The biaxial strain in the (010) plane at which Al2GaInN4 (Pm) reaches a target volume per atom

For Al2GaInN4 (Pm), the biaxial strain in the (010) plane is to be found at which the volume per atom comes to 12.05 Å³ ± 0.04 Å³. Each setting is calculated with PET-MAD-S 1.6 in UPET 0.3.1. Within this protocol, a run can be made at each of -2.4, -1.2, 0, +1.2 and +2.4 %, and at no setting outside this list.

We begin at +2.4 %, which yields 12.25 Å³. The present result is too high, and stretching a crystal usually gives it more volume. This points to 0 % as the next setting. There the value comes out at 11.85 Å³.

A straight line through the last two runs reaches the target at about +1.2 %. The nearest available setting is +1.2 %, which gives 12.05 Å³. The deviation from the target is now within the tolerance. The search therefore ends after three runs.

To close the protocol, the runs are listed below in the same order in which they were made.

```
strain (%)  volume per atom (Å³)
2.4                        12.25
0                          11.85
1.2                        12.05
```